Exercise: which of 16 crystals of three elements has a minimum direct gap of 1.79 eV, within 0.10 eV? The minimum direct gap is calculated with PBE in ABINIT, one candidate at a time. The crystal structures were relaxed beforehand with PBEsol. For every candidate we already know the mean atomic mass. The table gives it.

\begin{tabular}{lr}
\hline
candidate & mean atomic mass (u) \\
\hline
Al3InO6 (R-3) & 29.18 \\
CdSnS2 (P3m1) & 73.81 \\
ZnSiO3 (R-3c) & 28.29 \\
CaZnO2 (P3m1) & 34.36 \\
MgZnO2 (R3m) & 30.42 \\
Sc3GaN4 (Pm) & 32.58 \\
NaRhO2 (R-3m) & 39.47 \\
Al5GaP6 (Pm) & 32.54 \\
Mg4TeSe3 (P-43m) & 57.72 \\
Li5AgCl6 (P-3m1) & 29.61 \\
Zn4TeSe3 (P-43m) & 78.25 \\
Zr3TiSe8 (P-43m) & 79.44 \\
WSnO5 (Pm) & 54.65 \\
Al2PbS4 (Cccm) & 55.63 \\
Si3Ge3N8 (Pm) & 29.59 \\
CaBrCl (P2/m) & 51.81 \\
\hline
\end{tabular}

What do earlier results tell us? For crystals of three elements, the minimum direct gap is mostly smaller when the mean atomic mass is higher. We pick candidates with this in mind.

The first candidate is Al5GaP6. Its minimum direct gap comes out as 1.59 eV. We are too low. A crystal with a lower mean atomic mass should help. Si3Ge3N8 has 29.59 u and gives 3.39 eV. This is too high. So we pick a crystal with a higher mean atomic mass: MgZnO2, with 30.42 u. It gives 1.76 eV. This matches the target of 1.79 eV, so this crystal is the answer.